The question is at which strain along [0001] under uniaxial stress the mean nearest-neighbour distance of GaIn2Sb3 (P3m1) reaches 2.725 Å, within 0.001 Å. Calculations with PBEsol in VASP 6.6.1 answer it. Runs are available only at the following settings: -3, -2, -1 and 0 %.

Starting at 0 % gives a value of 2.735 Å. The value so far is too high. It is known that stretching a crystal usually moves its atoms apart. The next setting is chosen on the side this points to. That setting is -1 %. It gives 2.730 Å. By a linear estimate, the target lies near -2.0 %. The next run uses -2 %, which is nearest. It gives 2.725 Å. The result matches the target of 2.725 Å within the tolerance. The search stops after three runs.